The aim is to find, among 12 crystals that contain tin, a crystal whose band gap equals 1.736 eV to within 0.100 eV. Candidates are evaluated successively by HSE06@PBE calculations with GPAW 26.7.0. The geometries used here were obtained from an earlier relaxation with PBEsol.

The table below lists the previously known mean atomic mass of each candidate.

```
candidate,structure,mean atomic mass (u)
ZrGe2SnO6,Amm2,45
HfGeSn2As4,Cm,99
Si8GeSnC10,Pm,27
Zr2GeSnO8,Pmm2,42
SrCaSn2O6,Amm2,46
SiSn,wurtzite,73
ZrSn2N4,R3m,55
MgCdSn2As4,I-4,84
MgSnO3,cubic perovskite,38
Cs2GeSnI6,P4/m,122
SiGeSn2N4,Cm,49
W3Ge2SnO15,Cm,50
```

Within crystals that contain tin, a higher mean atomic mass has mostly been found together with a smaller band gap in previous results, and this observation informs which candidate is examined next.

For the first candidate, Zr2GeSnO8, the calculation yields 2.282 eV. With the result too high, ZrSn2N4 is selected for its higher mean atomic mass (55 u). Its calculated value is 1.991 eV. From a straight line through the last two results, a mean atomic mass of about 66 u is expected to meet the target. The remaining candidate nearest to this is SiSn, at 73 u, giving 0.706 eV. We report a negative outcome for this search. The available results, together with the rule used to guide it, place the mean atomic mass of the wanted crystal between 55 u and 73 u. No candidate that remains untested falls in this window. Among the crystals evaluated, ZrSn2N4 came closest, with 1.991 eV.